At what biaxial strain in the (001) plane does MgF2 (rutile) attain a minimum optical phonon frequency of 90 cm⁻¹, to within 1 cm⁻¹? Calculations with PBEsol in VASP 6.6.1 are used to answer this. Within this study, a crystal can be evaluated at -1, -0.5, 0, +0.5 and +1 % only.

The first run, at 0 %, gives 83 cm⁻¹. The value is too low. Since one run alone does not indicate the direction, a further calculation is performed at +1 %. It yields 90 cm⁻¹. This is within the tolerance around the target, and no further runs are needed. The search required two runs in total.